### Searching films that contain phosphorus for a given work function

Which of 11 films that contain phosphorus has a work function of 3.86 eV, to within 0.04 eV? We calculate the work function for one candidate at a time, using r2SCAN in the unnamed code.

We start from what earlier calculations have already established, namely the mean nearest-neighbour distance of each candidate, given in the table that follows.

| candidate | crystal structure | film | mean nearest-neighbour distance (Å) |
|---|---|---|---|
| TaNbP2(010) | Pc | 18.7 Å | 2.5012 |
| La5As4P(100) | Immm | 6.5 Å | 3.0112 |
| NbPS(001) | Immm | 6.0 Å | 2.4515 |
| ThNi2P2(100) | P4/nmm | 10.2 Å | 2.3756 |
| NbP(110) | I4_1md | 3.5 Å | 2.4592 |
| WP2(010) | C2/m | 9.4 Å | 2.3844 |
| MoP(11-20) | WC type | 6.4 Å | 2.4017 |
| Nb2AsP(010) | Imm2 | 8.5 Å | 2.5206 |
| HfP(11-20) | P6_3/mmc | 7.3 Å | 2.5065 |
| YP(001) | rock salt | 8.4 Å | 2.7973 |
| TaAsP(010) | C2/m | 8.3 Å | 2.4406 |

Earlier results for films that contain phosphorus show that mean nearest-neighbour distance and work function mostly move in opposite directions, so that a larger mean nearest-neighbour distance tends to go with a smaller value of work function. We use this to guide the choice among the candidates.

For HfP(11-20), our first candidate, the result is 4.01 eV.

This is too high, so we turn to a crystal with a larger mean nearest-neighbour distance: YP(001), whose mean nearest-neighbour distance is 2.7973 Å. It gives 3.87 eV.

The result meets the condition, so this is the crystal sought, found after two runs.